## The lattice parameter a of SiGe (wurtzite) as a function of share of Ge replaced by As

Using r2SCAN in GPAW 26.7.0, we search for the share of Ge replaced by As at which SiGe (wurtzite) has a lattice parameter a of 3.9312 Å, to within 0.0030 Å. Calculations are available only at 0, 5.56, 12.5 and 25 %.

We begin at 25 %, which gives 3.9781 Å.

Because the first run, at the end of the range, produced a value above the target, the search continued on the only side left. The run at 12.5 % gave 3.9318 Å. This result lies within the tolerance, which ends the search after two runs.